At which biaxial strain in the (001) plane does FeNi3 (Cu3Au type) have a density of 8.98 g/cm³, within 0.01 g/cm³? To find out, we run PBEsol calculations in VASP at several settings. Calculations are available only at 0, +1, +2 and +3 %, so the answer has to be chosen from among these settings.

The search opens with a run at +2 %, which gives 8.94 g/cm³.

The result up to now is too low. It is known that stretching a crystal usually lowers its density, so the setting should be changed in that sense, and we therefore try +1 %, obtaining 9.01 g/cm³. No available setting meets the tolerance. The settings +1 % and +2 % are neighbours and their results bracket 8.98 g/cm³, but both miss it by too much. The best we can offer is +1 %, which gives 9.01 g/cm³, while linear interpolation between the two places the target at roughly +1.4 %.